# Finding the pressure that gives Y2GaInO6 (P-6m2) a wanted mean nearest-neighbour distance

At which pressure does the mean nearest-neighbour distance of Y2GaInO6 (P-6m2) reach 2.020 Å, within 0.001 Å? We answer this with PET-OMAD-S+D3(BJ) calculations in UPET. The choice is limited to 0, 2, 4 and 8 GPa, the only settings at which runs can be made.

We start at 2 GPa and get 2.041 Å.

Because pressure usually brings the atoms closer together, a value that is too high points to 4 GPa. That run gives 2.034 Å.

From the last two runs, a linear estimate puts the target at about 8.0 GPa. At 8 GPa, the nearest available setting, the result is 2.020 Å.

The result is within the tolerance, so no more runs are needed. The search took three runs.